Screening crystals that contain bromine for a particular density of states near the Fermi level

One at a time, 11 crystals that contain bromine are examined with LDA in VASP to find a crystal whose density of states near the Fermi level comes to 0.513 states/eV per atom, within 0.030 states/eV per atom. The atomic positions and cell shapes come from a prior relaxation at the PBEsol level. The mean atomic mass is already known for each candidate and is listed in the following table.

| candidate | structure | mean atomic mass (u) |
|---|---|---|
| Co2PBr | P-6m2 | 57.19 |
| CsCuBrCl2 | Cmcm | 69.45 |
| TlSbPBr | R3m | 109.25 |
| Ba2Hf2Bi3Br3 | P-6m2 | 149.83 |
| Ba2Hf2P3Br3 | P-6m2 | 96.43 |
| RbLiCuBr4 | I-4m2 | 67.94 |
| Li2Br3 | R-3c | 50.72 |
| AuBr | Cmcm | 138.44 |
| Y3Si2Br | P-3m1 | 67.13 |
| RbNaCuBr4 | I-4m2 | 70.23 |
| RbCuAgBr4 | I-4m2 | 82.36 |

The choice of candidates is guided by a trend seen in earlier results for crystals that contain bromine, in which a higher mean atomic mass is mostly accompanied by a lower density of states near the Fermi level. The first candidate is AuBr, whose density of states near the Fermi level comes out as 0.211 states/eV per atom. The result falls short of the target, and the search turns to a lower mean atomic mass. The choice is TlSbPBr, at 109.25 u, which yields 0.138 states/eV per atom. Contrary to expectation, TlSbPBr lies further from the target. The mean atomic mass alone does not decide the outcome, and the search goes on. With the value below the target, Y3Si2Br is chosen for its lower mean atomic mass of 67.13 u. Its result is 0.334 states/eV per atom. Since the value is too low, the next candidate should have a lower mean atomic mass. Li2Br3, with 50.72 u, gives 1.040 states/eV per atom. The result exceeds the target, and the search turns to a higher mean atomic mass. The choice is Co2PBr, at 57.19 u, which yields 0.526 states/eV per atom. This crystal is therefore the one sought, and the search ends here.